For Au5Sn (R32), the pressure is sought that brings the mean nearest-neighbour distance to 2.846 Å, within 0.004 Å, using PET-OMAD-S calculations in UPET. Calculations are available only at 0, 5, 10, 15 and 20 GPa.

A first calculation at 0 GPa returns 2.889 Å.

The value so far is too high. Since pressure usually brings the atoms closer together, the next run uses 10 GPa, which gives 2.843 Å.

The result lies close enough to 2.846 Å, within the tolerance, and the search is complete.

Exactly 2.846 Å would follow at about 9.35 GPa, by interpolation between the runs.